# Matching a wanted elastic constant C12 within a set of crystals that contain carbon

This search looks among 8 crystals that contain carbon for one with an elastic constant C12 of 111 GPa, within 3 GPa. Candidates are calculated one by one with SevenNet-l3i5 in SevenNet 0.13.0. Earlier calculations report the volume per atom for all candidates. The values are collected in the following table.

\begin{tabular}{lr}
\hline
candidate & volume per atom (Å³) \\
\hline
WMoC (I-4m2) & 12.6 \\
Hf8C5 (R-3m) & 15.5 \\
VTl2CS (P-6m2) & 19.1 \\
Ti2VCN2 (P3m1) & 9.4 \\
TiNbAlC (P-6m2) & 14.4 \\
Hf7NbC4 (R3m) & 16.5 \\
ZrTiC2 (P4/nmm) & 11.7 \\
HfVSiC (R3m) & 13.5 \\
\hline
\end{tabular}

Among crystals that contain carbon, a larger volume per atom mostly goes with a lower elastic constant C12. This follows from earlier results and guides the search.

HfVSiC is the first candidate. It gives 144 GPa. The value exceeds the target. Hf8C5, whose volume per atom is larger at 15.5 Å³, is calculated next. It gives 110 GPa. The result is close enough to the target of 111 GPa. This crystal is the answer, found after two runs.